This search looks for the pressure at which Ca3H2I4 (I4/mmm) reaches a minimum direct gap of 3.00 eV, within 0.04 eV. I ran the calculations with r2SCAN in VASP. The available settings are limited to 0, 1.5, 3 and 6 GPa, and I have no runs at any other value.

Starting point: 0 GPa, result 3.24 eV. Because the first result was too high at the extreme setting, only one side of the range is left to search. I took 3 GPa next and obtained 2.76 eV. The linear estimate from the two latest runs is 1.5 GPa. Taking the nearest setting, 1.5 GPa, I obtained 2.99 eV. The result lies within the tolerance of the target, so no further runs are needed.